Which share of N replaced by P gives GaAl3N4 (P6_3mc) a lattice parameter a of 7.59 Å, within 0.07 Å? Calculations with PBE in VASP 6.6.1 will tell us. Here the choice is fixed in advance: a run is possible at 0, 25, 50, 87.5 and 100 % and at no other setting.

Starting with 25 %, the result is 6.71 Å. The result is too low. To find out which way to go, we need a second point, taken at 0 %, and it comes out at 6.30 Å. Drawing a straight line through these two points, the target falls at roughly 79 %. We go to 87.5 %, the closest setting we can use, and get 7.59 Å. So we are within the tolerance of the target and can stop here.